Which of 11 zinc vacancies has a defect formation energy of 3.2 eV, within 0.1 eV? The defect formation energy is calculated for one candidate at a time with PET-OMat-S in UPET 0.3.1. Listed below is the outward shift of the neighbours for each candidate, as found in earlier calculations.

| candidate | crystal structure | defect | mean outward shift of neighbours (Å) |
|---|---|---|---|
| MgZnSe2 | R3m | Zn vacancy, cell of 27 atoms | 0.020 |
| Mg4ZnO5 | R-3m | Zn vacancy, cell of 39 atoms | 0.084 |
| MgZn2S3 | R3m | Zn vacancy (site 2 of 4), cell of 35 atoms | 0.057 |
| Zn5CdS6 | P3m1 | Zn vacancy (site 3 of 5), cell of 35 atoms | −0.022 |
| Mg3Zn3SeS5 | P3m1 | Zn vacancy (next to 4 S), cell of 35 atoms | 0.041 |
| MgZn4CdO6 | P3m1 | Zn vacancy (site 1 of 4), cell of 35 atoms | 0.375 |
| Zn2Cd2Te3Se | Pmm2 | Zn vacancy, cell of 31 atoms | −0.146 |
| Zn4SiSnO8 | I-4 | Zn vacancy, cell of 27 atoms | 0.109 |
| Zn2InAgSe4 | Cm | Zn vacancy (site 1 of 2), cell of 31 atoms | −0.092 |
| Ta4Zn5 | I4/mmm | Zn vacancy (14-fold site), cell of 26 atoms | −0.020 |
| ZnCd2Se2S | Imm2 | Zn vacancy, cell of 29 atoms | 0.001 |

For zinc vacancies, earlier results point to a trend: a larger outward shift of the neighbours mostly comes with a higher defect formation energy. The choice of candidates follows it.

A first calculation, for the Zn vacancy in Ta4Zn5, yields a defect formation energy of 1.5 eV. The next candidate, the Zn vacancy in Mg4ZnO5, has a larger outward shift of the neighbours (0.084 Å), as the last result was too low. It gives 4.7 eV. The last two results, joined by a straight line, point to an outward shift of the neighbours of about 0.035 Å. Taking the Zn vacancy in Mg3Zn3SeS5 (0.041 Å), the closest remaining, gives 3.9 eV. From a linear estimate through the last two results, the target lies near an outward shift of the neighbours of 0.003 Å. The closest remaining candidate is the Zn vacancy in ZnCd2Se2S, at 0.001 Å, which gives 3.4 eV. No untried candidate has an outward shift of the neighbours between −0.020 Å and 0.001 Å, which is where the results and the search rule place the wanted crystal. The search therefore stops here. Of the crystals computed, the Zn vacancy in ZnCd2Se2S came closest, with 3.4 eV.